At which biaxial strain in the (0001) plane does the density of WMoN2 (P-3m1) reach 12.20 g/cm³ within 0.02 g/cm³? Determined by calculations with PET-OMat-S in UPET. The available settings are limited to 0, +0.8, +1.6 and +2.4 %.

At 0 % the value is 12.62 g/cm³. Current value: too high. Because stretching a crystal usually lowers its density, the search moves to +1.6 % and obtains 12.34 g/cm³. A straight line through the last two runs reaches the target at about +2.40 %. The nearest available setting, +2.4 %, gives 12.21 g/cm³. That matches 12.20 g/cm³ within tolerance, and the search stops here, after three runs.